### Finding the biaxial strain in the (0001) plane that gives TiSiC2 (P3m1) the band gap we want

Which biaxial strain in the (0001) plane gives TiSiC2 (P3m1) a band gap of 1.089 eV, to within 0.003 eV? We find out by calculating with PBE+D2 in ABINIT 10.8.3. We can only run calculations at -0.75, 0, +0.75 and +1.5 %, so those are the settings we have to work with.

We start at 0 % and get 1.074 eV. That is too low, and one run doesn't tell us which way to go, so we try +1.5 % next, which gives 1.094 eV. We now have the target between 0 % and +1.5 %, so the next run is at +0.75 %. It gives 1.081 eV. We end up stuck between +0.75 % and +1.5 %. They are neighbours, and 1.089 eV lies between their results, yet neither is within the tolerance. +1.5 % comes closest with 1.094 eV. A straight line between the two puts the target at roughly +1.21 %.

Let's put every run in one table, in the order we made them.

```
strain (%)  band gap (eV)
0                   1.074
1.5                 1.094
0.75                1.081
```